### A wanted Debye temperature among crystals of space group P3m1

For 13 crystals of space group P3m1, a Debye temperature of 783 K is sought, within 20 K. One candidate at a time is calculated, using PET-OMat-S in UPET. For each candidate, mean nearest-neighbour distance has already been calculated. The results are given in the table.

| candidate | mean nearest-neighbour distance (Å) |
|---|---|
| MgSiN2 | 1.795 |
| HfSi5SnC5 | 1.972 |
| HfMoN2 | 2.233 |
| FeNi2Ir3 | 2.533 |
| AlWN2 | 1.910 |
| Ta2NbCN2 | 2.231 |
| Mn2Co5Pt3 | 2.497 |
| ZrTi2CN2 | 2.176 |
| AlCuPt2 | 2.579 |
| MgHg5Te3Se3 | 2.749 |
| Al3CoNiIr | 2.511 |
| Ga6PN5 | 2.000 |
| CoCuSe2 | 2.327 |

Among crystals of space group P3m1, a larger mean nearest-neighbour distance has mostly been found together with a lower Debye temperature. The choice of candidates is guided by this. For CoCuSe2, taken first, a Debye temperature of 163 K is found. The value is too low. The next candidate, MgSiN2, has a smaller mean nearest-neighbour distance (1.795 Å). For it, 788 K is obtained. This crystal meets the requirement. The search is finished after two runs.